For MoP (WC type), find the biaxial strain in the (10-10) plane that gives a strain normal to the plane of 1.69 %, within 0.20 %. Method r2SCAN, program VASP 6.6.1. Runs are possible only at -2, -1, +1 and +2 %.

Beginning at -1 %: 0.78 %. A crystal that is stretched in a plane usually gets thinner across it. With the value too low, this points to -2 %, which gives 1.62 %. The target of 1.69 % is met within tolerance, so the search stops here.